Our question: at what biaxial strain in the (10-10) plane does the density of Sc2Ge2Te5 (P-3m1) reach 5.98 g/cm³, within 0.01 g/cm³? We answer it with LDA calculations in CP2K. The available settings are -1.6, -0.8, 0, +0.8 and +1.6 %. No values in between can be computed here.

We start at 0 %. The result is 5.94 g/cm³. We are too low at the moment. Recall that stretching a crystal usually lowers its density. This points us to −1.6 %, which gives 6.08 g/cm³. Fit a straight line to the last two points. The target falls at roughly −0.46 %. So we run at −0.8 %, the nearest setting. We get 6.01 g/cm³. No setting reaches the target. The target of 5.98 g/cm³ lies between the results for −0.8 % and 0 %, which are neighbours, but neither is within the tolerance. The closest is −0.8 %, with 6.01 g/cm³. A straight line between the two results reaches the target at about −0.46 %.